Which biaxial strain in the (001) plane brings the mean nearest-neighbour distance of Cd2TeSe (P-4m2) to 2.656 Å within 0.001 Å? Runs with PET-OMAD-S+D3(BJ) in UPET answer this. The available settings are -2.4, -1.6, -0.8 and 0 %. No other settings can be run.

Starting at 0 % yields 2.660 Å. Because stretching a crystal usually moves its atoms apart, a result that is too high calls for a move toward -1.6 %. That run gives 2.652 Å. The linear estimate is about -0.80 %. We use -0.8 %, the nearest setting, and obtain 2.656 Å. The result meets the tolerance. We stop here.